Search over biaxial strain in the (001) plane for Ga3InAs2N2 (Pm), target volume per atom 17.70 Å³ within 0.02 Å³, using PBEsol in VASP 6.6.1. Settings other than 0, +0.75, +1.5 and +2.25 % cannot be run.

The first setting, 0 %, gives 17.39 Å³. So far the value is too low. It is known that stretching a crystal usually gives it more volume, so the next run uses +1.5 % and gives 17.70 Å³. The target of 17.70 Å³ is met within tolerance, so the search stops here.